### Adjusting the biaxial strain in the (111) plane to set the minimum optical phonon frequency of ZnO (zinc blende)

For ZnO (zinc blende), the aim was to find the biaxial strain in the (111) plane at which the minimum optical phonon frequency came to 366 cm⁻¹, to within 2 cm⁻¹. This was done by calculations with PBE, using ABINIT. Only the settings -2, -1, +1 and +2 % were open to calculation.

Starting at -2 %, the calculation gave 374 cm⁻¹.

The first run used the extreme setting at one end of the available range, and its value was already too high. Only settings on one side of it could therefore bring the value down, and the next run used -1 %, which gave 367 cm⁻¹.

With this value inside the tolerance, the search was complete after two runs.